The question is at which biaxial strain in the (10-10) plane the volume per atom of Ta2Co9W (R3m) reaches 11.662 Å³, within 0.010 Å³. Calculations with r2SCAN in VASP answer it. Runs are available only at 0, +0.5, +1 and +1.5 %.

The first run, at 0 %, gives 11.517 Å³. The next run uses +1 % and gives 11.665 Å³. This choice follows from the last result, which was too low, and from the fact that stretching a crystal usually gives it more volume. This is within the tolerance. The search ends here. By interpolation between the runs, 11.662 Å³ itself would lie at about +0.980 %.